The search covers 13 crystals that contain copper. The goal is a bulk modulus of 229.00 GPa, within 6.00 GPa. One by one, candidates get a PET-OMat-S calculation in UPET 0.3.1. Past calculations have worked out the formation energy for each of these crystals. The table below collects them.

```
candidate      structure  formation energy (eV/atom)
VCu3              P4/mmm                      0.0636
CuGeTeSe          P4/mmm                     -0.0464
AlGaCu2Rh2Ru2       P4mm                     -0.1885
CuIr             WC type                      0.1122
Li4CuAgBi2           R3m                     -0.3056
Co5Ni2Cu            P3m1                      0.0207
LaCu2Pt3            Cmmm                     -0.6586
NiCuSn            I4/mmm                     -0.1096
CoCu3               Cmmm                      0.1216
Cu5AgSn2            Pmm2                      0.0199
Ta2CoCu           P4/mmm                      0.0042
CoCuW2            P4/mmm                      0.2225
Al5NiCu2            Pmm2                     -0.1837
```

Earlier results give a useful hint, at least for crystals that contain copper. The formation energies and bulk moduli mostly move together. So a candidate with a higher formation energy likely has a higher bulk modulus.

Ta2CoCu comes first. It gives 189.00 GPa. That is too low. So the next crystal should have a higher formation energy. We pick CoCu3, with 0.1216 eV/atom. It gives 153.71 GPa. CoCu3 breaks the rule of thumb. Its result is further from the target. Other things besides the formation energy matter. The search continues. To bring the value up, we need a higher formation energy. CoCuW2 has 0.2225 eV/atom and gives 226.49 GPa. This crystal is the one that was sought, and the search stops.